### Screening sheets that contain sulfur for a set electron affinity

Which of 11 sheets that contain sulfur has an electron affinity of 4.249 eV, within 0.070 eV? We calculate the electron affinity with vdW-DF-cx in SIESTA 5.4.2, one candidate at a time.

For each candidate, the band gap is already known from earlier calculations. The values are collected in the following table.

```
candidate                    form  band gap (eV)
WMoS4                    2 layers          1.251
HfS2                     2 layers          1.055
ZrSn2S6              single layer          0.819
Sc2Ge2S5             single layer          1.073
MoS2       turned 180°, S over Mo          1.220
PtSnS4                   2 layers          1.169
HfTiS4               single layer          0.601
Ge2SeS                   3 layers          1.110
HfSnS4               single layer          0.148
ZrTi2S6              single layer          0.256
ZrHf2S6              single layer          1.059
```

Among sheets that contain sulfur, a larger band gap usually goes with a smaller electron affinity, according to earlier results. This helps us decide which candidate to try next.

The search opens with WMoS4, whose calculated electron affinity is 4.092 eV. That is too low, so next we take a crystal with a smaller band gap: PtSnS4, whose band gap is 1.169 eV. It gives 4.967 eV. A straight line through the last two results puts the target at a band gap of about 1.236 eV. Of the candidates left, MoS2 comes nearest (1.220 eV), and it gives 4.232 eV. This is the crystal that meets the target, found after three runs.